# Search among films with (10-10) faces for a target density of states near the Fermi level

Among 12 films with (10-10) faces, I searched for one with a density of states near the Fermi level within 0.030 states/eV per atom of 0.603 states/eV per atom, calculating the candidates one at a time with PBEsol in Quantum ESPRESSO. The table below lists the mean nearest-neighbour distance of each candidate, taken from earlier calculations.

```
candidate,crystal structure,film,mean nearest-neighbour distance (Å)
MnPdTe2(10-10),P-3m1,3.6 Å,2.74
Ti2InN3(10-10),P-3m1,8.0 Å,1.93
CsC8(10-10),P6/mmm,4.3 Å,1.49
La2Sc(10-10),–,"10 Å, Sc at the surface",3.37
Al3Pt2(10-10),P-3m1,3.6 Å,2.46
Ti2NbN3(10-10),P-3m1,7.8 Å,2.01
Ti2CN(10-10),R-3m,3.5 Å,1.98
MnSe(10-10),NiAs type,13.1 Å,2.58
NbMoAs2(10-10),P-3m1,5.8 Å,2.57
AlCu(10-10),R-3m,4.8 Å,2.46
W2Mo(10-10),CdI2 type,11.6 Å,2.62
TiN(10-10),NiAs type,7.6 Å,2.05
```

I relied on a trend seen in earlier results for films with (10-10) faces: where the mean nearest-neighbour distance is larger, the density of states near the Fermi level is mostly higher as well.

I started with Ti2InN3(10-10), which gives 0.294 states/eV per atom. Since the result is too low, the next candidate has a larger mean nearest-neighbour distance. I chose TiN(10-10) (2.05 Å), which gives 0.396 states/eV per atom. The result lies below the target, so the next candidate was Al3Pt2(10-10), with a larger mean nearest-neighbour distance of 2.46 Å. Its result is 0.600 states/eV per atom. I therefore take this crystal as the answer to the search, after three runs in total.